Search over biaxial strain in the (010) plane for a target minimum direct gap in TaVO5 (Pmn2_1)

The question addressed here is what biaxial strain in the (010) plane gives TaVO5 (Pmn2_1) a minimum direct gap of 2.29 eV, within 0.01 eV. It is answered by a sequence of r2SCAN+D3(BJ) calculations in the unnamed code. Calculations are available only at the following settings: -0.8, 0, +0.8 and +1.6 %.

Starting at 0 %, the value obtained is 2.21 eV. The result lies below the target. To establish the direction of the trend, a second run is performed at -0.8 %, with the result 2.29 eV. The result is within the tolerance, so no further run is needed. In total, two runs were made.